# On the strain along [001] under uniaxial stress needed for a given mean nearest-neighbour distance in Ta4WC5 (I4/m)

Calculations with PBE in Quantum ESPRESSO are used to find at which strain along [001] under uniaxial stress the mean nearest-neighbour distance of Ta4WC5 (I4/m) comes to 2.203 Å, within 0.001 Å. Runs could be performed at 0, +1.5, +3 and +4.5 % and at no other settings.

At +1.5 %, the first run yields 2.206 Å. With the result too high and no direction yet known, a second run is made at +3 %, giving 2.203 Å. Since this is within the tolerance of the target value, the search was complete after two runs.